**A set density sought among crystals of space group R-3m**

Of 11 crystals of space group R-3m, one was sought with a density of 5.104 g/cm³, within 0.200 g/cm³. The density was calculated candidate by candidate, using r2SCAN in VASP.

Before the runs, the mean atomic mass of all candidates was available, as follows.

| candidate | mean atomic mass (u) |
|---|---|
| LiAuCl2 | 68.7 |
| ScAlGeO | 40.1 |
| In4Se3 | 99.5 |
| Li4CdP2 | 28.9 |
| In2Ni3Cu3 | 74.5 |
| Mg2Ti3GaO8 | 27.9 |
| HfZnN2 | 68.0 |
| Cd6Sb3As | 111.5 |
| Al3Ru | 45.5 |
| Zr3Hf2Se10 | 94.7 |
| Ge5Te2Se3 | 85.5 |

Previous results for crystals of space group R-3m had shown that the density was mostly higher where the mean atomic mass was higher. This was used to pick candidates.

The first crystal calculated was Cd6Sb3As, with a result of 6.258 g/cm³. Above target, so the search went to Zr3Hf2Se10, whose mean atomic mass of 94.7 u is lower. Result: 7.056 g/cm³. Contrary to the guide, Zr3Hf2Se10 gave a result further from the target, which showed that the mean atomic mass was not all that counted. Search continued. Result too high. Moved to a lower mean atomic mass with LiAuCl2 (68.7 u): 5.942 g/cm³. A linear estimate gave a mean atomic mass of about 49.1 u for the target. Among the remaining crystals, Al3Ru (45.5 u) came nearest. It gave 5.026 g/cm³. The value fell within the tolerance, so the search ended with this crystal.